# Tuning the strain normal to the plane of WMoSi2Ge2 (C2/m) by changing the biaxial strain in the (010) plane

Suppose we need the strain normal to the plane of WMoSi2Ge2 (C2/m) to be -0.8 %, to within 0.1 %. At which biaxial strain in the (010) plane does that happen? Calculations with PBEsol in GPAW can tell us. In this tutorial, the only settings we can run are -1.5, -0.75, +0.75 and +1.5 %.

The first calculation, at +0.75 %, gives -0.4 %. So far the value is too high. Since a crystal that is stretched in a plane usually gets thinner across it, the next setting should lie on the side this points to, so we try +1.5 %. It gives -0.8 %. Since this lies within the tolerance, no further runs are needed.